**Identification of a crystal with a specified density among crystals of three elements**

For 16 crystals of three elements, the task is to find one whose density equals 1.9 g/cm³ within 0.2 g/cm³, by calculating the density of single candidates in VASP 6.6.1 with PBEsol.

The candidates and their previously known mean atomic masses are as follows.

| candidate | structure | mean atomic mass (u) |
|---|---|---|
| Si4PbC5 | I-4 | 37.96 |
| LiAlSe2 | Pna2_1 | 47.97 |
| AgPd2Sn2 | P3m1 | 111.63 |
| CuAsS2 | P3m1 | 50.65 |
| ZrIrP2 | P4/nmm | 86.35 |
| VFeC | P3m1 | 39.60 |
| FeWO4 | P2/c | 50.61 |
| Na6S5O | P3 | 26.19 |
| LuTaO4 | P-42_1m | 69.99 |
| La4S3O3 | P2/m | 69.98 |
| TaNbCo4 | R-3m | 84.93 |
| Ni2TeSe | P-6m2 | 80.99 |
| YAs3O8 | Cm | 36.81 |
| CdPb4S5 | P-6m2 | 110.15 |
| ZrTi3N2 | Amm2 | 43.81 |
| Hg2TeS | Cm | 140.21 |

Among crystals of three elements, a higher mean atomic mass has mostly been found together with a higher density in earlier results, and the search is guided accordingly. A first calculation for Hg2TeS gave a density of 7.8 g/cm³. Since the value was above the target, La4S3O3 was tried next, with a lower mean atomic mass of 69.98 u. The result was 5.5 g/cm³. As the last result is too high, Na6S5O, with a lower mean atomic mass (26.19 u), was calculated next and gave 2.0 g/cm³. The target of 1.9 g/cm³ is thereby met within the tolerance, and this crystal is identified as the one sought.